I looked for the biaxial strain in the (001) plane at which the volume per atom of Nb2CrCN2 (Immm) hits 10.193 Å³ (tolerance 0.020 Å³), using PBEsol in Quantum ESPRESSO 7.5. Runs are only available at 0, +1.2, +2.4 and +3.6 %.

A first run at +2.4 % gives 10.350 Å³. The value is too high, and since stretching a crystal usually gives it more volume, the next run uses 0 %. It gives 10.052 Å³. Drawing a straight line through the last two results gives about +1.1 %. At +1.2 %, the closest setting, the result is 10.199 Å³. That is within the tolerance, so the search stops here.

All runs, in the order they were made:

| strain (%) | volume per atom (Å³) |
|---|---|
| 2.4 | 10.350 |
| 0 | 10.052 |
| 1.2 | 10.199 |